### Locating the share of Sn replaced by Sb at which Si3GeSn4 (Pm) reached the desired lattice parameter a

In this section, the share of Sn replaced by Sb was sought at which the lattice parameter a of Si3GeSn4 (Pm) reached 7.4907 Å to within 0.0070 Å. The runs were made with PBE in CP2K. Calculations could be performed at 0, 6.25, 12.5 and 25 %, and at these settings alone.

The value obtained in the first run, at 25 %, was 7.7569 Å. The first run used the extreme setting at one end of the available range, and its value was already too high. Only settings on one side of it could therefore bring the value down, and the next run used 6.25 %, which gave 7.5121 Å.

The last step had gone the right way but not far enough, so the next run went further, to 0 %, and gave 7.4766 Å. Neither of the neighbouring settings 0 % and 6.25 % gave a result within the tolerance, although the target of 7.4907 Å lay between them. Of the two, 0 % was closer, with 7.4766 Å. By a straight line between the results, the target corresponded to about 2.5 %.